Calculations with r2SCAN in VASP are used to find, among 10 films with (010) faces that contain nitrogen, a crystal with an ionisation energy of 5.6 eV, within 0.1 eV. The candidates are treated one at a time. The band gap of each candidate is known from earlier calculations and is listed in the following table.

```
candidate       crystal structure    film  band gap (eV)
InAlN2(010)                Pna2_1  13.3 Å           1.70
GeSn2N4(010)               P2_1/m   6.6 Å           0.71
SiGeN2O(010)                   Cc  11.3 Å           2.93
NaNO2(010)                   Imm2  13.6 Å           2.25
Al2PN(010)                     Cm   5.2 Å           2.09
Sc2InN3(010)                 Immm   6.9 Å           1.55
MgCd2C3N6(010)               C2/m  10.3 Å           2.65
CaLiN(010)                   Pnma   7.3 Å           1.02
Sc3In2N5(010)                Immm   4.5 Å           1.81
YSc5N6(010)                  Cmmm  20.4 Å           0.35
```

The choice of candidates draws on earlier results for films with (010) faces that contain nitrogen, which indicate that a larger band gap mostly goes together with a higher ionisation energy. For YSc5N6(010), the first crystal considered, the ionisation energy comes out as 4.0 eV. The result is below the target, which points to a crystal with a larger band gap. For Sc2InN3(010), with a band gap of 1.55 eV, the value obtained is 4.1 eV. Since the result falls short of the target, the next candidate is chosen with a larger band gap. This is NaNO2(010), with a band gap of 2.25 eV, and its calculation yields 6.6 eV. Drawing a straight line through the two most recent results, the target corresponds to a band gap of roughly 1.97 eV. Among the candidates left, Al2PN(010), with 2.09 eV, lies closest, and its calculation gives 5.7 eV. This crystal is therefore the one that was sought, and the search ends after four runs.